**Adjusting the mean nearest-neighbour distance of WMoS4 (single layer) by biaxial strain in its plane**

For WMoS4 (single layer), the task is to locate the biaxial strain in its plane that gives a mean nearest-neighbour distance of 2.4083 Å, with a tolerance of 0.0005 Å. The runs are done with PBE in CP2K. The calculations can only be run at the following settings: -0.5, 0, +0.5 and +1 %.

At 0 %, the starting point, the result is 2.4116 Å.

As stretching a crystal usually moves its atoms apart, and the present value is too high, the search moves towards −0.5 %. With this setting we obtain 2.4083 Å. This is within the tolerance of the target, so the search ends here.